Search for the share of N replaced by As that yields a target volume per atom in GaN (wurtzite)

The share of N replaced by As required for the volume per atom of GaN (wurtzite) to reach 14.403 Å³, within a tolerance of 0.600 Å³, is located by a series of HSE06 runs in the unnamed plane-wave code. No settings other than 0, 33.3, 50, 83.3 and 100 % were available for the calculations.

An initial run at 83.3 % yields 20.485 Å³. This exceeds the target, and with only one run available the direction of change is unknown. A run at 100 % gives 22.943 Å³. As the value moved away from the target, the search is turned around, and the next run at 50 % yields 16.230 Å³. Linear estimation based on the last two runs gives a setting of about 36 %. The run at 33.3 %, the closest available, results in 14.374 Å³. The result falls within the tolerance, and the search was terminated at this point.